The volume per atom of WN2 (Fd-3m) should reach 26.300 Å³, within 0.010 Å³. The strain along [001] under uniaxial stress needed for this is found from PBE calculations in VASP 6.6.1. Calculations are available only at the following settings: 0, +1.5, +3 and +4.5 %.

At 0 %, the first run yields 26.276 Å³. It is known that stretching a crystal usually gives it more volume. As the value is too low, the search moves to +1.5 % and obtains 26.332 Å³. No available setting meets the target of 26.300 Å³. The results for the neighbouring settings 0 % and +1.5 % bracket it, but neither lies within the tolerance. The closest is 0 %, with 26.276 Å³. A straight line between the two results reaches the target at about +0.6 %.